### Selection among crystals of three elements of a crystal with a prescribed minimum direct gap

A minimum direct gap of 3.20 eV, within 0.10 eV, is to be found among 14 crystals of three elements. Calculations with vdW-DF-C09 in SIESTA are carried out for one candidate at a time.

From earlier calculations, the formation energy is known for each of the candidates. The table below gives these values.

| candidate | formation energy (eV/atom) |
|---|---|
| SiGe5N8 (Pm) | -0.44 |
| LaBiO3 (R3c) | -2.50 |
| TaNbO5 (Pm) | -2.92 |
| YGaO3 (cubic perovskite) | -2.82 |
| Tl2MoO6 (P-31m) | -1.25 |
| Mg2SeS (Cm) | -1.43 |
| GaBAs2 (R3m) | 0.02 |
| LiInO2 (P6_3/mmc) | -1.77 |
| ZrNF (half-Heusler) | -2.70 |
| WMoO4 (P-6m2) | -2.19 |
| TiSi4C5 (I-4m2) | -0.17 |
| Ru4Si3Ge (R3) | -0.52 |
| CsLaSe2 (R-3m) | -1.96 |
| BiFeO3 (R3c) | -1.46 |

The choice is guided by a trend seen in earlier results for crystals of three elements: among them, a higher formation energy mostly goes with a smaller minimum direct gap.

1. The calculation is first performed for ZrNF, yielding a minimum direct gap of 3.70 eV.
2. To lower the result, a crystal with a higher formation energy is required, and LaBiO3, with -2.50 eV/atom, is selected. It gives 3.16 eV.

The target of 3.20 eV is met within the tolerance, and the search among the crystals ends here.